### How I picked one of the crystals that contain niobium for its formation energy

Which of 12 crystals that contain niobium has a formation energy of -1.27 eV/atom, within 0.10 eV/atom? I worked through them one at a time with PBE calculations in VASP. From earlier calculations I already had the mean nearest-neighbour distance of each candidate:

| candidate | structure | mean nearest-neighbour distance (Å) |
|---|---|---|
| Cs4NbBiCl12 | R-3m | 2.77 |
| Ca2ScNbO6 | P4/mmm | 2.12 |
| Nb4CS2N | P-3m1 | 2.30 |
| Nb6BiSb | Pm-3 | 2.72 |
| HfNbSi2 | Pmmn | 2.64 |
| KNbO3 | Amm2 | 2.08 |
| TiNb2N3 | P2/m | 2.17 |
| NbV5C3N3 | P3m1 | 2.07 |
| Nb3W | Fm-3m | 2.83 |
| Sc2TaNbO8 | C2 | 1.95 |
| TaNb2 | Fmmm | 2.87 |
| TiNbGe2 | Cmmm | 2.63 |

Among crystals that contain niobium, a larger mean nearest-neighbour distance has mostly gone with a higher formation energy in earlier results. I relied on that when picking candidates.

1. For KNbO3, my first candidate, the formation energy is -2.56 eV/atom.
2. That is too low. The next candidate has a larger mean nearest-neighbour distance. It is TiNbGe2, at 2.63 Å, and it gives -0.34 eV/atom.
3. A straight line through the last two results puts the target at a mean nearest-neighbour distance of about 2.40 Å. Of the candidates left, Nb4CS2N comes nearest with 2.30 Å, and it gives -0.88 eV/atom.
4. Since the value is too high, the next choice is TiNb2N3, whose mean nearest-neighbour distance is smaller at 2.17 Å. The result is -1.25 eV/atom.

So this is the crystal I was looking for.